**Screening crystals with the fluorite structure for a target value of the Debye temperature**

From 8 crystals with the fluorite structure, a crystal is to be identified whose Debye temperature is 195.6 K, within 7.0 K. The Debye temperature is obtained one candidate at a time from PBE calculations in VASP 6.6.1. The candidates are listed below together with their known mean atomic mass.

| candidate | mean atomic mass (u) |
|---|---|
| CoSi2 | 38.4 |
| CdF2 | 50.1 |
| SrI2 | 113.8 |
| BaI2 | 130.4 |
| SrBr2 | 82.5 |
| SrCl2 | 52.8 |
| BaCl2 | 69.4 |
| TiAl2 | 33.9 |

Among crystals with the fluorite structure, the Debye temperature has in earlier results mostly fallen as the mean atomic mass rises, and the search is guided accordingly. Starting with SrCl2, the calculated Debye temperature is 227.2 K. As the value exceeds the target, the next candidate should have a higher mean atomic mass. This is SrBr2, at 82.5 u, which gives 161.2 K. A straight line through the last two results puts the target at a mean atomic mass of about 67.0 u. Of the crystals left, BaCl2 comes nearest, with 69.4 u. It gives 191.3 K. This crystal is therefore the one sought, and the search ends.